Selection from films that contain oxygen by electron affinity

Among 10 films that contain oxygen, a crystal with an electron affinity of 3.65 eV, within 0.07 eV, was sought. The electron affinity was calculated for one candidate at a time with PBEsol in Quantum ESPRESSO 7.5.

For each candidate, the band gap is available from earlier calculations and is given in the following table.

| candidate | crystal structure | film | band gap (eV) |
|---|---|---|---|
| ScInO3(11-20) | R3c | 10.8 Å | 2.11 |
| Sr2ZnWO6(010) | P2_1/c | 11.2 Å | 2.28 |
| Al2O3(11-20) | R-3 | 9.6 Å | 3.70 |
| In2Si2O7(110) | C2/m | 5.2 Å | 2.14 |
| Li2SnO3(100) | Cmc2_1 | 10.1 Å | 2.33 |
| MgHf2O5(010) | Cmcm | 10.3 Å | 3.46 |
| TiGeO4(100) | Pmn2_1 | 8.7 Å | 2.18 |
| CaSb2O6(11-20) | P-31m | 10.5 Å | 1.85 |
| V2O5(010) | Pmmn | 11.7 Å | 1.22 |
| BaSrZr2O6(100) | I-42m | 5.8 Å | 3.73 |

Among films that contain oxygen, a larger band gap has mostly gone with a smaller electron affinity in earlier results, and the selection was made accordingly.

First, TiGeO4(100) was calculated. The result is 4.30 eV. Since the value exceeds the target, Li2SnO3(100) was taken next because of its larger band gap of 2.33 eV. The result is 3.87 eV. Too high. Moving to a larger band gap, the next candidate is Al2O3(11-20) (3.70 eV), which yields 3.64 eV. The target is met by Al2O3(11-20), which gives 3.64 eV. The search took three runs.